Search over biaxial strain in its plane for a wanted band gap in MoO3 (single layer)

For MoO3 (single layer), find the biaxial strain in its plane that gives a band gap of 3.49 eV, within 0.03 eV. Method GLLB-SC, program GPAW 26.7.0. The input structures are PBEsol relaxed structures. The settings are limited to -1.5, -0.75, 0, +0.75 and +1.5 %.

At 0 % the result is 3.26 eV. The value is below target. One run does not show which way to go, so +0.75 % is tried next, giving 3.41 eV. By a linear estimate the target lies at about +1.15 %. Next run at +1.5 %, the nearest setting: 3.55 eV. No match. The target of 3.49 eV sits between the results for the adjacent settings +0.75 % and +1.5 %, both outside tolerance. +1.5 % is closest with 3.55 eV. A straight line between the two results meets the target at roughly +1.18 %.

The runs described above are listed below in the order they were made.

```
strain (%)  band gap (eV)
0                    3.26
0.75                 3.41
1.5                  3.55
```